**Finding a crystal with a given volume per atom among crystals of space group P3m1**

The task: find one of 12 crystals of space group P3m1 whose volume per atom is 15.6 Å³, within 0.7 Å³. We calculate candidates one by one with PBEsol in GPAW.

The table gives the known mean atomic mass of each candidate.

```
candidate   mean atomic mass (u)
ZnPbSe2                      108
Zn2CdTeS2                     72
AlGa3Sb4                      90
Al2InBi3                     133
In2AgAuPd2                   125
ZrHfNbSe6                     93
Hg2SiGeN4                     70
Hg4TeSe2S                    140
Hf2Si3C5                      50
In2CoNi2                      81
Ge4SnPb                      103
HfNbW4C6                      90
```

We draw on earlier results for crystals of space group P3m1. In these, a higher mean atomic mass mostly means a larger volume per atom. That steers the choice.

1. The search begins with Hg2SiGeN4, at a volume per atom of 13.0 Å³.
2. This is too low. So we pick a crystal with a higher mean atomic mass: In2CoNi2, with 81 u. It gives 15.3 Å³.

This crystal fits the target of 15.6 Å³. We end the search here.